### Matching a target minimum direct gap within a set of crystals that contain indium

Using PBE+D4 in CP2K, we went through 13 crystals that contain indium one candidate at a time, looking for one with a minimum direct gap of 0.16 eV, within 0.02 eV.

For reference, the table below lists the volume per atom of each candidate, taken from earlier calculations.

| candidate | structure | volume per atom (Å³) |
|---|---|---|
| AlGa2In3N6 | P31m | 13.448 |
| GaInTe2 | P-6m2 | 32.477 |
| CaIn2AsP | P6_3mc | 25.771 |
| InTe | R3m | 35.539 |
| In5AsP4 | Imm2 | 26.367 |
| GaInTeSe | R3m | 29.510 |
| NaSrIn3P4 | P-43m | 27.739 |
| Al2InSb2As | P3m1 | 29.001 |
| GaInTe2 | P6_3mc | 32.761 |
| In4TeSeS2 | R3m | 29.050 |
| GaInSeS | P3m1 | 25.118 |
| GaInO3 | C2/m | 12.681 |
| In2CdTe4 | I-4 | 35.011 |

In earlier results for crystals that contain indium, candidates with a larger volume per atom mostly had a smaller minimum direct gap, so we let the volume per atom steer the search.

The search starts with In5AsP4, which gives 0.31 eV. This is too high, so we turn to a crystal with a larger volume per atom: In4TeSeS2, whose volume per atom is 29.050 Å³. It gives 0.20 eV. A straight line through the last two results puts the target at a volume per atom of about 30.026 Å³. Of the candidates left, GaInTeSe comes nearest, with 29.510 Å³, and it gives 0.27 eV. The result for GaInTeSe moved away from the target, against the rule of thumb, so the volume per atom is not all that matters here. We continue the search. Being above the target, this calls for a candidate with a larger volume per atom. GaInTe2 (P-6m2), at 32.477 Å³, gives 0.19 eV. The last two results, joined by a straight line, suggest a volume per atom of about 33.590 Å³. Among the remaining crystals, GaInTe2 (P6_3mc) with 32.761 Å³ is closest. Its result is 0.15 eV. That result lies within the tolerance, which makes this crystal the one sought. The search took five runs in total.